Search over biaxial strain in the (001) plane for a wanted volume per atom of SiGe3 (P2_1/m)

The volume per atom of SiGe3 (P2_1/m) is to reach 21.7 Å³ within 0.1 Å³. The biaxial strain in the (001) plane needed is found by calculations with r2SCAN in VASP. Of all settings, only -2, -1, 0, +1 and +2 % can be used for runs.

The first run, at 0 %, gives 22.0 Å³. -1 % comes next, because the value is too high and stretching a crystal usually gives it more volume. It yields 21.7 Å³. That matches 21.7 Å³ within tolerance, and the search stops here, after two runs.